### Solution: choosing the pressure that gives AlB3N4 (Pmm2) its wanted minimum direct gap

Sought is the pressure that brings the minimum direct gap of AlB3N4 (Pmm2) to 4.22 eV, to within 0.01 eV, as calculated with HSE06@PBE in GPAW. All structures come from an earlier relaxation with PBE+D3(BJ), a different method. Results can be obtained for 0, 0.5, 1, 1.5 and 2 GPa, and for no other settings.

Starting at 0 GPa, the result is 4.26 eV. At the outermost setting the value was already too high. The remaining settings therefore all lie on one side, and 1 GPa comes next, giving 4.13 eV. From the last two runs, a linear estimate gives about 0.31 GPa. Of the settings available, 0.5 GPa is nearest: 4.19 eV. As the target of 4.22 eV sits between the results of the neighbouring settings 0 GPa and 0.5 GPa and neither is within the tolerance, no setting fits. 0.5 GPa is the closer of the two, at 4.19 eV. Drawing a straight line between the two results, the target would be met at about 0.29 GPa.